For SiGe2Sn3 (Imm2), the biaxial strain in the (001) plane that brings the strain normal to the plane to 2.57 % within 0.30 % was sought through calculations with GFN1-xTB in tblite. No settings other than -2, -1, +1 and +2 % can be used in the calculations.

A first run was made at +1 % and gave -1.42 %.

Because a crystal that is stretched in a plane usually gets thinner across it, a value that is too low indicates on which side the next setting should lie. Accordingly, -1 % was tried, with a result of 1.37 %.

A linear estimate from the last two runs places the target near -1.9 %. The run was made at -2 %, the closest setting available, and gave 2.74 %.

This result is within the tolerance, so the search was concluded.